At which strain along [0001] under uniaxial stress does the volume per atom of GePb3C2 (P3m1) equal 22.568 Å³, within 0.010 Å³? PBEsol calculations in Quantum ESPRESSO are used to answer this. Runs are available at 0, +1.5, +3 and +4.5 % and at no intermediate or further settings.

A first run at 0 % results in 22.386 Å³.

So far the result is too low. From physics, stretching a crystal usually gives it more volume. Accordingly, +3 % was run next, and it gave 22.561 Å³.

This is within the tolerance, so the search ends after two runs.